To find a crystal with a maximum zone-centre phonon frequency without LO shift of 271 cm⁻¹ (within 6 cm⁻¹) among 9 crystals of the NiAs type, I ran MACE-MPA-0 calculations in MACE 0.3.16, one candidate after another.

Here are the bulk moduli of the candidates, as known from previous calculations:

\begin{tabular}{lr}
\hline
candidate & bulk modulus (GPa) \\
\hline
PtPb & 81 \\
PdSb & 101 \\
SmGd & 40 \\
NiTe & 93 \\
WN & 514 \\
SmY & 41 \\
AlCu & 120 \\
PtSb & 120 \\
NiSb & 109 \\
\hline
\end{tabular}

Among crystals of the NiAs type, a higher bulk modulus usually goes with a higher maximum zone-centre phonon frequency without LO shift, at least in earlier results. That steered which candidates I picked.

1. PtPb was calculated first and gave a maximum zone-centre phonon frequency without LO shift of 134 cm⁻¹.
2. That is too low, so the next candidate had a higher bulk modulus: AlCu, at 120 GPa. It gave 267 cm⁻¹.

So this is the crystal in question, and the search ended after two runs.